Goal: find the strain along [0001] under uniaxial stress at which the minimum direct gap of Sc3BiO6 (R3) reaches 3.088 eV, within 0.004 eV. Calculations with PBEsol in Quantum ESPRESSO. We can compute at 0, +0.5, +1 and +1.5 %, and at no setting in between.

First run at 0 % gives 3.006 eV.

Too low on the first run, which already used an extreme setting. The search can only continue on the opposite side. +0.5 % gives 3.036 eV.

Drawing a line through the last two results gives about +1.37 %. At +1.5 % the result is 3.089 eV.

Close enough to the target of 3.088 eV. Search finished.